## Finding the biaxial strain in its plane that gives AlCl3 (single layer) a chosen mean nearest-neighbour distance

We look for the biaxial strain in its plane at which the mean nearest-neighbour distance of AlCl3 (single layer) reaches 2.3503 Å, within 0.0010 Å, using PET-OMat-S in UPET. Runs can only be done at -1, 0, +1 and +2 %.

Starting at 0 %, the calculation yields 2.3433 Å. The value so far is too low. Since stretching a crystal usually moves its atoms apart, the next run uses +1 %, which gives 2.3510 Å. The target of 2.3503 Å is thus met within the tolerance after two runs.